Among 10 crystals of space group I-42m, we look for one with a maximum atomic spin moment of 0.83 μB within 0.10 μB. The maximum atomic spin moment is calculated for one candidate at a time with PBE in GPAW 26.7.0. We list the mean nearest-neighbour distance of the candidates in the table below. The values are taken from earlier calculations.

| candidate | mean nearest-neighbour distance (Å) |
|---|---|
| YTiAl2O6 | 1.9516 |
| MnAl2Te4 | 2.6720 |
| CrCu2SnS4 | 2.3139 |
| Mn2InAgTe4 | 2.7350 |
| MnGa2Se4 | 2.4773 |
| Mn2InCuTe4 | 2.6599 |
| NaMn2InS4 | 2.4506 |
| Ga2NiSe4 | 2.4000 |
| NaMn2InTe4 | 2.7724 |
| LiMn2InTe4 | 2.7308 |

Earlier results for crystals of space group I-42m show that those with a larger mean nearest-neighbour distance mostly have a larger maximum atomic spin moment. This guides the choice among the candidates.

1. The first candidate is Ga2NiSe4, with a maximum atomic spin moment of 1.08 μB.
2. The value lies above the target. The next choice is CrCu2SnS4, with a smaller mean nearest-neighbour distance of 2.3139 Å. It gives 2.17 μB.
3. The value for CrCu2SnS4 went the wrong way. This shows that the mean nearest-neighbour distance is not the only factor. Since the value is too high, YTiAl2O6 is taken next for its smaller mean nearest-neighbour distance of 1.9516 Å. The result is 0.78 μB.

This crystal meets the target within the tolerance. The search is complete.